Task: find the pressure that brings the volume per atom of YZrHf2 (P-6m2) to 24.40 Å³ (tolerance 0.03 Å³). Method: PET-MAD-S 1.6, program: UPET. Admissible settings: 0, 0.5, 1 and 1.5 GPa. No intermediate values can be computed.

The first run, at 0 GPa, gives 24.64 Å³. The value so far is too high. Since pressure lowers the volume per atom, the next run uses 1 GPa. It gives 24.30 Å³. The linear estimate from the last two runs is about 0.71 GPa. The next run is at the nearest setting, 0.5 GPa, and gives 24.47 Å³. No setting meets the tolerance. The target 24.40 Å³ lies between the results for 0.5 GPa and 1 GPa, which are neighbours, but neither result is close enough. The closest is 0.5 GPa, with 24.47 Å³. A straight line between the two results reaches the target at about 0.71 GPa.